Among 9 films that contain hafnium, I looked for one with an electron affinity of 2.992 eV, give or take 0.100 eV. Each candidate was calculated separately with r2SCAN in GPAW. The crystal structures were relaxed beforehand with a different method, PBEsol. Here is the band gap for each candidate, taken from earlier calculations:

\begin{tabular}{lrrr}
\hline
candidate & crystal structure & film & band gap (eV) \\
\hline
Li2HfF6(10-10) & P-31m & 17.2 Å & 8.360 \\
Hf3Sn3Te2S10(110) & – & 8 Å, Te at the surface & 0.523 \\
HfSnS4(110) & – & 8 Å, S at the surface & 1.192 \\
HfTiO4(100) & I-4m2 & 5.8 Å & 3.053 \\
HfO2(001) & – & 8 Å, O at the surface & 4.667 \\
Hf3Se2O4(001) & – & 8 Å, Se at the surface & 1.270 \\
HfSiC2(11-20) & P3m1 & 8.3 Å & 1.236 \\
Cs2HfCl6(110) & Fm-3m & 10.9 Å & 4.538 \\
HfC(110) & zinc blende & 3.5 Å & 0.842 \\
\hline
\end{tabular}

Looking at earlier results for films that contain hafnium, those with a larger band gap tend to have a smaller electron affinity. I used that to pick candidates. The first calculation is for Li2HfF6(10-10). It gives 0.931 eV. That's below the target. Next is Cs2HfCl6(110), whose band gap is smaller at 4.538 eV, and it gives 2.956 eV. This crystal fits 2.992 eV, which means the search is over after two runs.